Which of these 9 crystals that contain sodium has a band gap of 1.23 eV, within 0.20 eV? We calculate the band gap one candidate at a time with BLYP in Quantum ESPRESSO 7.5. Before these calculations, we relaxed all structures with r2SCAN. Each candidate's mean atomic mass is known in advance, and the list is below.

| candidate | structure | mean atomic mass (u) |
|---|---|---|
| K2Na2IClO | I4mm | 43.22 |
| NaTaP2 | R-3m | 66.47 |
| NaTaAs2 | R-3m | 88.45 |
| K2Na2Cl2O | I4/mmm | 30.15 |
| K2Na2I2O | I4/mmm | 56.28 |
| NaNbO3 | R-3 | 32.78 |
| Na2CaSiO4 | I-42m | 22.27 |
| NaSbF6 | Fm-3m | 32.34 |
| NaTaN2 | R-3m | 57.99 |

Among crystals that contain sodium, a higher mean atomic mass has mostly gone with a smaller band gap in earlier results, so that is our guide here. The search opens with K2Na2IClO. Its band gap is 1.46 eV. The result is above the target, so the next pick has a higher mean atomic mass. That is K2Na2I2O, with 56.28 u, and it gives 1.57 eV. With K2Na2I2O, the value went the wrong way. So the mean atomic mass is only part of the picture, and we continue. To bring the value down to the target, we chose a crystal with a higher mean atomic mass, namely NaTaN2 at 57.99 u. The result is 1.36 eV. This crystal meets the target of 1.23 eV, which completes the search.